To find the biaxial strain in the (0001) plane at which AlBAs2 (R3m) has a strain normal to the plane of 0.535 %, within 0.070 %, a series of PET-MAD-S 1.6+D3(BJ) calculations was run in UPET. Runs can be performed at -2, -1, +1 and +2 %, and at no settings in between.

The first run, at +2 %, gives −0.654 %.

At this point the result is too low. It is known that a crystal that is stretched in a plane usually gets thinner across it. This points the search toward −1 %, where the value is 0.398 %.

The result moved toward the target without reaching it, and we continue to −2 %, which yields 0.771 %.

Both neighbouring settings, −2 % and −1 %, miss the tolerance, although the target of 0.535 % lies between their results. The search therefore reports −1 % as the closest, with 0.398 %. Interpolating linearly between the two results gives an estimate of about −1.4 %.